The search covers 15 crystals of four elements for a mean nearest-neighbour distance of 3.098 Å ± 0.040 Å. Each candidate is calculated separately with PET-OMat-S in UPET 0.3.1.

Known mean atomic mass for all candidates is listed below.

<table>
<tr><th>candidate</th><th>structure</th><th>mean atomic mass (u)</th></tr>
<tr><td>W3MoSi7Ge</td><td>Cm</td><td>76</td></tr>
<tr><td>InCo3SnS2</td><td>R-3m</td><td>68</td></tr>
<tr><td>Fe2CoNi2Pt3</td><td>Fmm2</td><td>109</td></tr>
<tr><td>ZnCrFeCo</td><td>F-43m</td><td>58</td></tr>
<tr><td>MgSnTeC</td><td>R3m</td><td>71</td></tr>
<tr><td>Ti2MnZnO6</td><td>R3</td><td>31</td></tr>
<tr><td>Al4GaInAs6</td><td>C222</td><td>62</td></tr>
<tr><td>TiCr3Al2C2</td><td>P3m1</td><td>35</td></tr>
<tr><td>Sr4In2PN</td><td>Amm2</td><td>78</td></tr>
<tr><td>Fe2Ni2AsP</td><td>R-3m</td><td>56</td></tr>
<tr><td>CoRuSiGe</td><td>Pm</td><td>65</td></tr>
<tr><td>AlNiCuW</td><td>P4mm</td><td>83</td></tr>
<tr><td>Ca2ZrMnBi4</td><td>P-4m2</td><td>133</td></tr>
<tr><td>ScAl2GaN4</td><td>I-4</td><td>28</td></tr>
<tr><td>Mg3Sn2PbSe6</td><td>C2/m</td><td>83</td></tr>
</table>

In earlier results for crystals of four elements, the mean atomic mass and the mean nearest-neighbour distance mostly rise together. A candidate with a higher mean atomic mass is therefore expected to have a larger mean nearest-neighbour distance. Starting with W3MoSi7Ge, the calculated mean nearest-neighbour distance is 2.615 Å. Fe2CoNi2Pt3 follows, chosen for its higher mean atomic mass of 109 u. Result: 2.601 Å. Fe2CoNi2Pt3 shifted the value the wrong way. Mean atomic mass does not account for everything here. To raise the value, Ca2ZrMnBi4 (mean atomic mass 133 u, so higher) is tried: 3.115 Å. The target is met within the tolerance, and this crystal ends the search.